Adjusting strain along [001] under uniaxial stress to reach a chosen transverse strain in BeBrCl (Ima2)

For BeBrCl (Ima2), I searched for the strain along [001] under uniaxial stress that brings the transverse strain to 0.300 % ± 0.060 %. All runs used r2SCAN+D3(BJ) in GPAW. In this setup, runs are possible only at -2, -1, +1 and +2 %.

Starting point: +1 %, result -0.298 %. At this point the result is too low. I know that a crystal that is stretched in one direction usually shrinks across it, so the next setting to try is -1 %. It gave 0.311 %. The result lies within the tolerance of the target, so no further runs are needed. I estimate by interpolation that exactly 0.300 % is reached at about -0.96 %.